## Choosing the thickness of a hydrogen-capped film with (111) faces for a wanted ionisation energy of Ge (diamond)

Which thickness of a hydrogen-capped film with (111) faces brings the ionisation energy of Ge (diamond) to 4.416 eV, within 0.010 eV? PBE calculations in Quantum ESPRESSO give the answer. Settings are limited to 6.6, 10, 13.3 and 16.6 Å.

The search starts at 13.3 Å, which gives 4.463 eV. This is above the target. With a single run the direction is unclear, so 10 Å is tried next: 4.537 eV. The last step went the wrong way, so the next run is on the other side, at 16.6 Å: 4.419 eV. The target, 4.416 eV, is reached within tolerance, so the search ends here after three runs.

All runs described above, in the order they were made:

```
thickness (Å)  ionisation energy (eV)
13.3                            4.463
10                              4.537
16.6                            4.419
```